The question was which of 15 films with (001) faces has an electron affinity of 1.0 eV, to within 0.1 eV. I calculated the electron affinity for one candidate at a time with PBEsol in VASP. Here are the band gaps of the candidates, as known from previous calculations:

```
candidate,crystal structure,film,band gap (eV)
ScNbO4(001),P2/c,7.6 Å,2.8
SiO2(001),rutile,5.4 Å,4.3
NbInO4(001),P2/c,10.3 Å,2.6
InS(001),Pnnm,7.9 Å,1.2
Sr4H7Cl(001),–,"14 Å, Cl at the surface",3.1
CsCl(001),rock salt,13.8 Å,4.7
ZnSi2SnO6(001),C2/c,5.1 Å,4.0
ZnSnO3(001),C2/m,7.5 Å,1.8
MgGeO3(001),C2/m,6.2 Å,3.0
C(001),Ia-3,"6.7 Å, H-capped",2.6
AlSiP3(001),Pnma,6.1 Å,1.1
RuTe2(001),Pa-3,6.4 Å,0.3
Na3SbS4(001),I-43m,10.7 Å,2.0
HfNb2O6(001),P4_2/mnm,4.5 Å,1.6
AgBr(001),rock salt,14.2 Å,0.6
```

Earlier results for films with (001) faces show that those with a larger band gap mostly have a smaller electron affinity, and I used that to guide the choice.

For SiO2(001), the first candidate, the electron affinity came out as 3.7 eV. With the result too high, I turned to CsCl(001), which has a larger band gap (4.7 eV), and obtained 1.1 eV. This crystal fits the target, so no further candidates needed checking.